Among 14 crystals that contain arsenic, we want one whose minimum direct gap comes to 0.45 eV, within 0.04 eV. Calculations run one candidate at a time with PBEsol in the unnamed code. From earlier calculations, the formation energy is already known for every candidate:

```
candidate      structure  formation energy (eV/atom)
Ga4AsP3             Amm2                       −0.38
B3AsPN              P3m1                       −0.07
In4AsP3             Amm2                       −0.20
Ga4SbAsP2          I-42m                       −0.27
Al3Sb2As            P3m1                       −0.19
AlIn5As3P3          P3m1                       −0.23
GaAs         zinc blende                       −0.32
B5SbAs3P             R3m                        0.03
ScAlInAs3           Imm2                       −0.44
AlIn3As2P2           R3m                       −0.26
In3AsP2            P-4m2                       −0.20
MgSiAs2            I-42d                       −0.29
Ga7As6P              R3m                       −0.32
Al3In2As2P3          R3m                       −0.36
```

Among crystals that contain arsenic, a higher formation energy has mostly gone with a smaller minimum direct gap in earlier results. We use that to guide the choice. Our first calculation is for Al3In2As2P3 and gives 0.99 eV. Being too high, this points towards a higher formation energy. The candidate In4AsP3, with a formation energy of −0.20 eV/atom, gives 0.27 eV. The linear estimate from the last two results is a formation energy of about −0.24 eV/atom. We take AlIn5As3P3, at −0.23 eV/atom the nearest one left, and get 0.31 eV. That is too low, so a crystal with a lower formation energy is next: AlIn3As2P2, whose formation energy is −0.26 eV/atom. It gives 0.43 eV. That fits the target of 0.45 eV, so this crystal is the answer.